The question here is at which pressure the lattice parameter c of NaYS2 (R-3m) reaches 19.5729 Å, within 0.0200 Å. I answered it with PBEsol calculations in Quantum ESPRESSO 7.5. I could run the calculations only at the following settings: 0, 0.5, 1 and 2 GPa.

The starting point was 0 GPa, where the value came out as 19.7663 Å.

The last result was too high, and because pressure usually shortens the lattice parameters, the following run used 0.5 GPa. It returned 19.6631 Å.

The last two runs, joined by a straight line, point to about 0.94 GPa. I therefore calculated at 1 GPa and obtained 19.5652 Å.

The run at 1 GPa gave 19.5652 Å, which meets the target of 19.5729 Å.